## Exercise: choosing from crystals that contain palladium by maximum atomic spin moment

The target was a maximum atomic spin moment of 1.85 μB, with a tolerance of 0.10 μB, and the candidates were 14 crystals that contain palladium. Each run used PBEsol in VASP and covered a single candidate. We took the crystal structures as previously relaxed with PBE.

The table below lists the density of states near the Fermi level of each candidate, taken from earlier calculations.

| candidate | structure | DOS within 0.2 eV of the Fermi level (states/eV per atom) |
|---|---|---|
| FePdB2 | I-4m2 | 0.644 |
| MnFe2Pd3 | P2/m | 0.641 |
| Mn2Ag3Pd3 | I4mm | 0.343 |
| Ni2PdPt | Pmmm | 1.556 |
| MnFePd5Pt | Pmmm | 0.778 |
| CoPd | P3m1 | 1.061 |
| Fe3Co2Pd | P4/mmm | 0.710 |
| MnFePd6 | Fm-3m | 0.851 |
| MnAlNiPd | P4mm | 0.541 |
| Ni5Pd3 | I4/mmm | 1.689 |
| Co3Ni2Pd2 | R3m | 1.349 |
| Fe4Co3Pd | Cmmm | 1.021 |
| Fe3CoNiPd | Amm2 | 0.890 |
| Co2Pd4SiGe2 | Pm | 0.610 |

Earlier data on crystals that contain palladium showed a higher density of states near the Fermi level mostly paired with a smaller maximum atomic spin moment. The next candidate was chosen with this in mind.

We began with Ni2PdPt and obtained 0.77 μB. The last value fell short of the target, so Co3Ni2Pd2, with its lower density of states near the Fermi level of 1.349 states/eV per atom, was calculated next, giving 1.81 μB. This crystal fell within the tolerance, so the search was complete after two runs.